Here the question is which of 10 crystals that contain nitrogen gives an effective hole mass of 0.496 mₑ. A deviation of 0.050 mₑ is allowed. The effective hole mass is calculated candidate by candidate, using rVV10 in VASP 6.6.1.

For each candidate, the band gap has already been calculated. The values are collected below.

| candidate | structure | band gap (eV) |
|---|---|---|
| H4SeCN2 | Pmc2_1 | 2.618 |
| TeH4CN2 | P2_12_12 | 1.765 |
| CuH12C4I2N20 | P4nc | 0.323 |
| AlGaBN3 | P-3m1 | 1.429 |
| TeH4CN2 | Pnma | 2.324 |
| H4SeCN2 | P-42_1m | 3.078 |
| H4CSN2 | Pnma | 3.131 |
| SiGe4SnN8 | R3m | 1.018 |
| HgH4C3NCl2 | P-1 | 2.509 |
| LiNO3 | R3m | 2.313 |

Earlier results for crystals that contain nitrogen show a trend. Those with a larger band gap mostly have a larger effective hole mass. This guides the choice. H4CSN2 is calculated first. The result is 1.211 mₑ. The result is above the target. A crystal with a smaller band gap is needed. AlGaBN3 has a band gap of 1.429 eV, and it gives 0.513 mₑ. This crystal meets the target of 0.496 mₑ. The search is complete.